Among 13 crystals that contain lead, one with a minimum direct gap within 0.09 eV of 2.33 eV is sought. Calculations with r2SCAN in VASP 6.6.1 are run for one candidate at a time. Before these calculations, the crystal structures had been relaxed with PBEsol.

Already available for all candidates is the mean atomic mass, given in this table.

```
candidate   structure  mean atomic mass (u)
Hf2SiPbO8        P3m1                    60
Rb2CdPbCl6     P4/mmm                    70
Ca2TiPbO6      P4/mmm                    43
HfTiPb2O6        I4mm                    74
Cs2Pb2IBr5       Cmmm                   121
ZrSnPb2O6        Pmm2                    72
SrPbO2         P4/mmm                    82
CsRbPb2Cl6     P4/mmm                    85
ZrGePb2N4          Cm                    79
Ti2SnPb3O9       Cmmm                    65
Pb2TeS           C2/m                   144
SrZrTiPbO6      F-43m                    53
HgPbS2           R-3m                   118
```

Earlier results for crystals that contain lead show that those with a higher mean atomic mass mostly have a smaller minimum direct gap. This guides the choice of candidates.

For ZrGePb2N4, the first candidate, the result is 2.62 eV.

That is too high, so a crystal with a higher mean atomic mass comes next: CsRbPb2Cl6, with 85 u. It gives 2.32 eV.

With this result, the search has found its crystal.